The question considered is which biaxial strain in the (010) plane brings the in-plane stress of In3Pd5 (Pbam) to −1.4 GPa, with a tolerance of 0.2 GPa. It is answered by PBE calculations in VASP. The search is restricted to the computed settings, namely -1, -0.5, +0.5 and +1 %.

A first calculation at −0.5 % gives −1.0 GPa.

As more stretching needs more tensile stress, and the value obtained so far was too high, the search continued with −1 %. The result was −2.0 GPa.

Between the adjacent settings −1 % and −0.5 % the result passes −1.4 GPa, but neither setting gives a value within the tolerance. The best available is −0.5 %, which gives −1.0 GPa. Interpolating linearly between the two suggests that the target would be reached near −0.70 %.